Finding the biaxial strain in the (10-10) plane at which Al3In2P5 (R3m) reaches a wanted mean nearest-neighbour distance

Question: for which biaxial strain in the (10-10) plane is the mean nearest-neighbour distance of Al3In2P5 (R3m) equal to 2.389 Å, within 0.002 Å? I settle it with calculations at the PBEsol level in VASP. For the calculations, I am limited to -1.5, -0.75, 0, +0.75 and +1.5 %.

At 0 % I obtain 2.408 Å. -0.75 % is the next setting I try, because the value is too high and stretching a crystal usually moves its atoms apart. It yields 2.399 Å. I draw a straight line through the last two results. It meets the target near -1.58 %, so I run at -1.5 %, the closest setting, and get 2.389 Å. This satisfies the tolerance, so no further run is needed.